At which biaxial strain in the (001) plane does the volume per atom of RuO2 (rutile) reach 10.61 Å³, within 0.02 Å³? We answer this with MACE-MPA-0 calculations in MACE. We can run calculations only at -3, -2, -1 and 0 %.

A first run at 0 % returns 10.97 Å³. Because stretching a crystal usually gives it more volume, a result that is too high points to -2 % as the next setting. That run gives 10.75 Å³. The last two runs, joined by a straight line, point to roughly -3.3 %. At -3 %, the nearest available setting, the result is 10.62 Å³. The result matches the target of 10.61 Å³ within the tolerance, and the search stops after three runs.